# Matching the mean nearest-neighbour distance of AgPt3 (Cu3Au type) to a target value through the strain along [001] under uniaxial stress

The aim is a mean nearest-neighbour distance of 2.7520 Å for AgPt3 (Cu3Au type), within 0.0020 Å. The strain along [001] under uniaxial stress required is searched for with PBEsol in VASP. No settings other than -4.5, -3, -1.5 and 0 % were considered in the runs.

At 0 %, the first run yields 2.7851 Å.
So far the value is too high. -3 % is tried next, since stretching a crystal usually moves its atoms apart. It gives 2.7626 Å.
A linear estimate from the last two runs places the target at about -4.4 %, so the nearest available setting, -4.5 %, is used. It gives 2.7529 Å.
The target of 2.7520 Å is met within the tolerance, and the search is stopped.